## Selecting among crystals of space group I-42m that contain sulfur by lattice parameter a

The goal is a lattice parameter a of 5.47 Å, within 0.03 Å, and the candidates are 11 crystals of space group I-42m that contain sulfur. Calculations with SevenNet-0 in SevenNet 0.13.0 are done for one candidate at a time.

Each candidate's mean atomic mass is already available and is shown in the table below.

```
candidate	mean atomic mass (u)
Zr3HfS8	59.05
CdCu2SnS4	60.81
ZnAg2SiS4	54.68
Zn2GaCuS4	49.03
Ba3Sr3Pb2SO	113.73
Cu2HgGeS4	66.07
FeAg2SnS4	64.82
ZnAg2GeS4	60.25
HfZnCu2S4	62.40
ZnAg2SnS4	66.01
ZnAg2PbS4	77.07
```

Since earlier results for crystals of space group I-42m that contain sulfur mostly pair a higher mean atomic mass with a larger lattice parameter a, the mean atomic mass of each candidate serves as a guide to its lattice parameter a.

First, ZnAg2SnS4 is calculated, giving 5.58 Å. Since the value is too high, the next choice is HfZnCu2S4, with a lower mean atomic mass of 62.40 u. The result is 5.47 Å. That value is close enough to 5.47 Å, so this crystal is the one sought, found after two runs.